### Finding a crystal with the required longitudinal speed of sound among crystals that contain gallium

We seek, among 13 crystals that contain gallium, one with a longitudinal speed of sound of 3.285 km/s (tolerance 0.100 km/s). Candidates are calculated one by one with PET-MAD-S 1.6 in UPET.

The candidates and their mean nearest-neighbour distances, as found in earlier calculations, are given in the table.

```
candidate            mean nearest-neighbour distance (Å)
Ga2InAsN2 (P3m1)                                   2.098
Ga2Pd (I4/mcm)                                     2.610
Ga3BP4 (P-43m)                                     2.160
Y2GaIn2As (Amm2)                                   2.927
Ga2In2SbP3 (R3m)                                   2.476
GaInAu2S6 (P1)                                     2.370
Al2Ga3InP3N3 (P31m)                                2.074
LaGa3Au (I-4m2)                                    2.695
Al2Ga3Sb3P2 (Imm2)                                 2.468
Na3LiGa4S8 (P-4)                                   2.382
Al5Ga2InAs6N2 (Pm)                                 2.208
AlGa2Sb2As (Imm2)                                  2.573
Ga5BAs2N4 (P3m1)                                   1.943
```

We are guided by earlier results for crystals that contain gallium: where the mean nearest-neighbour distance is larger, the longitudinal speed of sound is mostly lower.

The first candidate is Na3LiGa4S8. Its longitudinal speed of sound comes out at 4.388 km/s. Too high, so Ga2Pd is tried next, with its larger mean nearest-neighbour distance of 2.610 Å. Result: 4.029 km/s. Too high. We therefore take LaGa3Au, whose mean nearest-neighbour distance is larger (2.695 Å), and obtain 3.732 km/s. From the last two results, a straight line places the target at about 2.823 Å in mean nearest-neighbour distance. We take Y2GaIn2As (2.927 Å) and obtain 3.336 km/s. That matches the target within the tolerance, and the search is complete after four runs.